**The biaxial strain in the (001) plane at which Li4NF (I4_1/a) reaches a chosen band gap**

This section determines the biaxial strain in the (001) plane for which Li4NF (I4_1/a) attains a band gap of 3.358 eV, to within 0.020 eV, using HSE06 calculations in VASP 6.6.1. The crystal structures were not relaxed with the method used for the properties but, in a preceding step, with PBEsol. The calculations are possible at the settings -2.4, -1.2, 0, +1.2 and +2.4 % and at no others.

The search begins at 0 %, where the result is 3.450 eV. The result so far is too high, but with only one point the direction of change is not yet known. A second run at -2.4 % gives 3.659 eV.

A straight line through the last two results reaches the target at about +1.1 %. The nearest available setting is +1.2 %, which gives 3.349 eV. The value now agrees with the target of 3.358 eV within the tolerance, and the search is complete after three runs.